# Adjusting the mean nearest-neighbour distance of HfN (rock salt) by share of N replaced by C

For HfN (rock salt), the task is to locate the share of N replaced by C that gives a mean nearest-neighbour distance of 2.316 Å, with a tolerance of 0.003 Å. The runs are done with PET-MAD-S 1.6 in UPET. It is worth keeping in mind that the runs are limited to a fixed set of settings, namely 0, 25, 50, 75 and 100 %.

Our first run is at 25 %. It gives 2.280 Å. The result is too low, but from one point we cannot yet see the direction. A second run at 75 % gives 2.306 Å. The linear estimate from the last two runs is about 94 %. The nearest available setting is 100 %, and there the value is 2.321 Å. At this point the target of 2.316 Å is bracketed by the neighbouring settings 75 % and 100 %, yet both results still miss the tolerance. The closest result belongs to 100 %, namely 2.321 Å. If we join the two results by a straight line, it crosses the target at about 92 %.